### The biaxial strain in the (0001) plane at which AuGe2SbTe5 (P3m1) reaches a target strain normal to the plane

To find the biaxial strain in the (0001) plane giving AuGe2SbTe5 (P3m1) a strain normal to the plane of 1.49 % (tolerance 0.30 %), a series of PBE calculations was carried out in VASP. Results can only be obtained for -2, -1, +1 and +2 %.

At +2 %, the first calculation gives −3.04 %.

At this stage the result is too low. It is known that a crystal that is stretched in a plane usually gets thinner across it, so the search moved to −1 %, which gave 1.40 %. As this is within the tolerance around the target, the search ends.